This section determines the strain along [100] under uniaxial stress required for GaAlAs2 (Cm) to reach a volume per atom of 22.65 Å³ within 0.02 Å³. All runs were performed in tblite at the GFN1-xTB level. Only the settings -1.5, -0.75, 0, +0.75 and +1.5 % can be used for the runs.

The search was started at 0 %, where a value of 22.81 Å³ was obtained.

Because stretching a crystal usually gives it more volume, a result that is too high indicates on which side the next setting lies. -1.5 % was therefore run, giving 22.65 Å³.

With this result inside the tolerance, the search was concluded after two runs.